## Finding the isotropic strain that gives HgS (zinc blende) its wanted shortest interatomic distance

We ask at which isotropic strain the shortest interatomic distance of HgS (zinc blende) reaches 2.573 Å, within 0.005 Å, and answer this with calculations using PBEsol in the unnamed plane-wave code. Only the settings -3, -2, -1.5, -1, -0.5, 0, +0.5, +1, +2 and +3 % enter the calculations, so the answer must come from among them.

At 0 %, the first calculation yields 2.544 Å. The current result is too low, and stretching the lattice lengthens the bonds. The next run therefore uses +3 % and yields 2.621 Å. From the last two runs, a linear estimate gives about +1.13 %. The nearest setting we can use is +1 %, which yields 2.570 Å. This is within the tolerance of the target value, so the search ends.